Dependence of the volume per atom of TiTaC2 (P4/mmm) on strain along [100] under uniaxial stress

The aim was to find the strain along [100] under uniaxial stress for which the volume per atom of TiTaC2 (P4/mmm) equals 10.573 Å³ within 0.007 Å³. All runs used PBEsol in VASP 6.6.1. Calculations are available only at the following settings: 0, +0.8, +1.6 and +2.4 %.

We began at +2.4 %, which yields 10.623 Å³. It is known that stretching a crystal usually gives it more volume. As the value so far was too high, the search moved to +1.6 %, where the result was 10.576 Å³. The result is within the tolerance, so no further runs were required.